We look for the pressure that gives ZrZnIr4 (F-43m) a density of 15.69 g/cm³, within 0.02 g/cm³, using MACE-MPA-0 calculations in MACE 0.3.16. The available runs cover 0, 1.5, 3, 4.5 and 6 GPa and nothing in between.

We start at 0 GPa and obtain 15.60 g/cm³. The value so far is too low. Since pressure raises the density, the next setting to try is 1.5 GPa, which gives 15.70 g/cm³. With the target reached within the tolerance, no further runs are needed. In total the search took two runs.